Determination of the biaxial strain in the (0001) plane that sets the in-plane stress of ZrHfTiN3 (P3m1)

The aim is to find the biaxial strain in the (0001) plane at which ZrHfTiN3 (P3m1) has an in-plane stress of 10.639 GPa, within 1.000 GPa. The in-plane stress is calculated with PBEsol in VASP. Runs are possible only at the following settings: -2.4, -1.2, +1.2 and +2.4 %.

Starting point: +1.2 %, with a result of 5.534 GPa.

The current value is too low. Since more stretching needs more tensile stress, the next run moves to +2.4 %, which gives 10.653 GPa.

That lies within the tolerance, so no further run is needed. Total: two runs.